**Selecting from crystals that contain arsenic by longitudinal speed of sound**

Sought among 9 crystals that contain arsenic: a longitudinal speed of sound of 4.269 km/s, within 0.050 km/s. Candidates are calculated one at a time with LDA in the unnamed plane-wave code. Known mean atomic mass of each candidate:

```
candidate	mean atomic mass (u)
CaBiAsO6 (P312)	47
CuGeAs (half-Heusler)	70
In4As3P (P-43m)	89
PdAsP (Cc)	71
PdAs2 (C2/c)	85
Ga2AsP (P3m1)	61
BaBiAsO6 (P312)	57
Pd2As3P (P1)	78
PtGeAs (half-Heusler)	114
```

In earlier results for crystals that contain arsenic, mean atomic masses and longitudinal speeds of sound mostly move in opposite directions: a higher mean atomic mass usually means a lower longitudinal speed of sound. This guides the choice.

For Ga2AsP, the first candidate, longitudinal speed of sound is 5.516 km/s. Above the target, so a higher mean atomic mass is tried next. PtGeAs, at 114 u, gives 4.131 km/s. Below the target, so a lower mean atomic mass is tried next. In4As3P, at 89 u, gives 4.244 km/s. Match found after three runs: this crystal meets 4.269 km/s within tolerance.